Which biaxial strain in the (001) plane gives HfTi2NbSi8 (Amm2) a volume per atom of 15.200 Å³ within 0.040 Å³? Runs with PBEsol in SIESTA 5.4.2 answer this. Runs are possible only at 0, +1.5, +3 and +4.5 %.

Starting at 0 %, the result is 14.654 Å³. The value so far is too low. Since stretching a crystal usually gives it more volume, the next setting is +1.5 %, which gives 14.924 Å³. The last two runs, joined by a straight line, put the target near +3.0 %. At +3 %, the closest setting available: 15.196 Å³. That matches 15.200 Å³ within tolerance, and the search stops here, after three runs.

All runs, in the order made:

```
strain (%)	volume per atom (Å³)
0	14.654
1.5	14.924
3	15.196
```